## Target Fermi velocity in crystals that contain titanium

Among 9 crystals that contain titanium, one with a Fermi velocity of 6.44 ×10⁵ m/s, within 0.20 ×10⁵ m/s, is sought. The Fermi velocity is obtained with AM05 in VASP, one candidate per run.

The following values of the mean nearest-neighbour distance come from earlier calculations on the candidates.

| candidate | mean nearest-neighbour distance (Å) |
|---|---|
| HfTi3 (Pmmm) | 2.852 |
| TiTaNb2 (P4mm) | 2.819 |
| TiPtSi2 (Pmmm) | 2.602 |
| TiAs (rock salt) | 2.559 |
| TiWCN (R3m) | 2.113 |
| TiSn (NiAs type) | 2.782 |
| TiWC2 (R-3m) | 2.149 |
| Ti3Ag (I4/mmm) | 2.778 |
| TiN (rock salt) | 2.103 |

The candidates are crystals that contain titanium. For such crystals that contain titanium, earlier results link a larger mean nearest-neighbour distance with a lower Fermi velocity in most cases. The choice relies on this link.

The search starts with HfTi3, which gives 2.85 ×10⁵ m/s.

The value falls short of the target, so the search moves to a smaller mean nearest-neighbour distance. TiWC2, at 2.149 Å, gives 6.00 ×10⁵ m/s.

The result is too low, so the next candidate has a smaller mean nearest-neighbour distance: TiN, at 2.103 Å. It gives 7.31 ×10⁵ m/s.

Fitting a straight line to the last two points gives a target mean nearest-neighbour distance near 2.134 Å. TiWCN, with 2.113 Å, is the nearest candidate left and gives 6.32 ×10⁵ m/s.

TiWCN meets the target with 6.32 ×10⁵ m/s, after four runs in total.